Using share of Ca replaced by Cd to adjust the band gap of CaF2 (fluorite)

The question is this. At which share of Ca replaced by Cd does the band gap of CaF2 (fluorite) reach 4.8 eV, within 0.2 eV? We answer it with calculations using vdW-DF-cx in SIESTA 5.4.2. The choice is restricted. Runs are possible at 0, 25, 50, 75 and 100 %, and not at values in between.

A first calculation at 100 % gives 3.0 eV.
The opening run, at one extreme of the settings, fell short of the target. Because of this, only settings on one side are left. We try 75 % next and obtain 3.6 eV.
The last two runs define a straight line. It meets the target at about 25 %, so we take the nearest setting, 25 %. The result is 5.1 eV.
The target lies between the results at 25 % and at 75 %. So the next run is at 50 %, between the two. It gives 4.3 eV.
No available setting meets the target. Between the neighbours 25 % and 50 % the result crosses 4.8 eV, but both miss it by more than the tolerance. The nearer one is 25 %, which gives 5.1 eV. Drawing a straight line between them, we would expect the target at about 34 %.